## Finding the biaxial strain in the (100) plane that gives Ta3NbN4O4 (Cm) a desired volume per atom

To find out which biaxial strain in the (100) plane gives Ta3NbN4O4 (Cm) a volume per atom of 13.384 Å³, within 0.020 Å³, we carry out a series of PBE calculations in SIESTA 5.4.2. Calculations are available only at the following settings: -3, -2, -1 and 0 %.

The search opens with a run at 0 %, which gives 13.749 Å³. With the result too high, we can rely on a simple physical fact: stretching a crystal usually gives it more volume. The setting that this suggests next is -1 %, and it gives 13.626 Å³. Drawing a straight line through the two most recent results, the target lies at roughly -3.0 %. At the nearest setting, -3 %, the result is 13.385 Å³. This is close enough to 13.384 Å³ to end the search, which took three runs in total.